# The band gap of crystals of space group Amm2: locating a target value

The question to be answered is which of 10 crystals of space group Amm2 has a band gap of 2.06 eV, within 0.10 eV. The band gap is calculated for one candidate at a time with TPSS in VASP 6.6.1. The crystal structures had been relaxed with r2SCAN before these calculations were made. Below, each candidate is listed together with its known mean atomic mass.

| candidate | mean atomic mass (u) |
|---|---|
| PdPtSi | 109.86 |
| KScHf2O6 | 53.70 |
| Ti3VW2N6 | 53.86 |
| KZr2AlO6 | 34.45 |
| MgZn2CdS4 | 49.46 |
| KScZr2O6 | 36.25 |
| La2SiGe | 94.63 |
| KScTi2O6 | 27.58 |
| TiWMoSi3 | 68.65 |
| Si8Ge7C | 46.57 |

Among crystals of space group Amm2, a higher mean atomic mass has mostly been found to go with a smaller band gap. The choice of candidates is guided accordingly. A first calculation is made for PdPtSi, giving 0.00 eV. A value below the target calls for a crystal with a lower mean atomic mass. The choice falls on TiWMoSi3 (68.65 u), which yields 0.00 eV. This is too low, so a crystal with a lower mean atomic mass is taken next: KScZr2O6, whose mean atomic mass is 36.25 u. It gives 3.56 eV. Drawing a straight line through the two most recent results places the target near a mean atomic mass of 49.90 u. The candidate closest to this is MgZn2CdS4 (49.46 u), which yields 2.07 eV. This result is within the tolerance of the target, so the search among the crystals is complete.